Our search covers 13 films that contain strontium. The target is an electron affinity of 1.589 eV with a tolerance of 0.060 eV. Each step is one calculation with HSE06@PBE in GPAW. The crystal structures were relaxed beforehand with r2SCAN, a different method from the one used for these values. Earlier calculations provide a useful starting point. The table lists the band gap of every candidate.

| candidate | crystal structure | film | band gap (eV) |
|---|---|---|---|
| Sr4MgZnN4(100) | Cmmm | 5.4 Å | 1.151 |
| SrH2(001) | Pnma | 18.0 Å | 4.011 |
| Sr2SeS(110) | P4/mmm | 6.2 Å | 3.684 |
| SrC2(110) | I4/mmm | 8.7 Å | 3.041 |
| SrSnS2(010) | P2_1/c | 11.7 Å | 2.248 |
| SrBi2O6(11-20) | P-31m | 8.4 Å | 2.304 |
| SrWO4(001) | I4_1/a | 5.9 Å | 6.343 |
| SrCaZn4P4(010) | C2/m | 6.0 Å | 1.547 |
| SrCaOsH6(110) | F-43m | 5.2 Å | 3.154 |
| SrTe(001) | – | 13 Å, Sr at the surface | 2.680 |
| SrZn2N2(11-20) | P-3m1 | 7.1 Å | 1.399 |
| SrCaTe2(110) | P4/mmm | 16.2 Å | 2.622 |
| KSrCO3F(11-20) | P-6m2 | 13.1 Å | 5.334 |

A trend from earlier results guides the choice. Among films that contain strontium, those whose band gap is larger mostly have an electron affinity that is smaller.

We begin with SrZn2N2(11-20). Its electron affinity comes out as 2.845 eV. That is too high, so next we pick a crystal with a larger band gap: SrC2(110), at 3.041 eV. It gives 2.456 eV. We are above the target, so the next crystal should have a larger band gap. SrH2(001) fits, with 4.011 eV, and gives 1.014 eV. Following the straight line through the last two results leads to a band gap near 3.624 eV. The best match left is Sr2SeS(110), at 3.684 eV. Its value is 1.555 eV. That is close enough to 1.589 eV, and the search ends with this crystal.